**Search over pressure for a target minimum direct gap in In2Ge2O7 (C2/m)**

We asked at which pressure the minimum direct gap of In2Ge2O7 (C2/m) reaches 2.56 eV, to within 0.03 eV, and answered this with PBEsol calculations in Quantum ESPRESSO. Only the settings 0, 5, 10 and 15 GPa are accessible in these calculations.

The search begins at 0 GPa, with a result of 2.01 eV.

Because the first run was made at an extreme setting and its value came out too low, the search can move in one direction only. With 10 GPa, the result is 2.47 eV.

The last step helped but was not large enough. A run further on, at 15 GPa, gives 2.58 eV.

That result lies within the tolerance, so the search stops after three runs.

To make the procedure easier to follow, the runs described above are listed here in the order they were made.

| pressure (GPa) | minimum direct gap (eV) |
|---|---|
| 0 | 2.01 |
| 10 | 2.47 |
| 15 | 2.58 |